**Finding the strain along [110] under uniaxial stress at which ZrO2 (P4_2/nmc) reaches a wanted maximum zone-centre phonon frequency without LO shift**

At which strain along [110] under uniaxial stress does the maximum zone-centre phonon frequency without LO shift of ZrO2 (P4_2/nmc) reach 635.65 cm⁻¹, within 0.50 cm⁻¹? We answer this with PBEsol calculations in VASP. Runs can be performed at 0, +1, +2 and +3 %, but not at any intermediate setting.

Our first run is at 0 % and gives 641.47 cm⁻¹.

A value that is too high at an end setting leaves only one direction open. Moving that way, we try +1 % next and find 638.89 cm⁻¹.

Fitting a straight line to the last two runs gives about +2.3 %. Running at +2 %, the nearest setting, yields 635.88 cm⁻¹.

This matches the target of 635.65 cm⁻¹ within the tolerance, so the search ends.

For reference, all of these runs are collected below in the order they were carried out.

| strain (%) | max. phonon at Γ, no LO shift (cm⁻¹) |
|---|---|
| 0 | 641.47 |
| 1 | 638.89 |
| 2 | 635.88 |